### Which of the crystals that contain silicon had the minimum optical phonon frequency we wanted

We had 17 crystals that contain silicon and wanted one with a minimum optical phonon frequency of 28.20 cm⁻¹, give or take 5.00 cm⁻¹. Each candidate took its own PET-OMat-S calculation in UPET, one after the other.

From earlier calculations we already had the bulk modulus of each candidate, listed below.

```
candidate           bulk modulus (GPa)
Co2PtIrSi4 (Pm)                  187.1
Si8PbC (R3m)                      74.9
VMoSi2C4 (P3m1)                  202.3
Co3RuSi8 (Pmmm)                  165.4
Sr2Au2SiGe (Pmm2)                 55.2
TiTaSiC (R3m)                    172.9
LaYAl2Si2 (Imm2)                  80.1
Si11Sn (P-4m2)                    80.5
MgAu2SiS4 (Pmn2_1)                12.2
CoNiRu2Si8 (P4mm)                154.7
Si7Sn (Pm)                        76.7
Ti2Pt2Si3Ge (Pm)                 129.2
Co4SiGe3 (Pm)                    157.5
Hf6TaSi7 (C2/m)                  118.8
Si7Sn (P-43m)                     78.3
Ti3TaSi3Ge (Pm)                  153.9
W3MoSi7Ge (Imm2)                 204.8
```

Among crystals that contain silicon, earlier results showed a higher bulk modulus mostly going with a higher minimum optical phonon frequency, and that guided which candidate we picked. The search began with Sr2Au2SiGe, at 59.32 cm⁻¹. To bring the value down, the next pick had a lower bulk modulus. It was MgAu2SiS4, whose bulk modulus was 12.2 GPa, and the result was 29.62 cm⁻¹. So this was the crystal we had been looking for.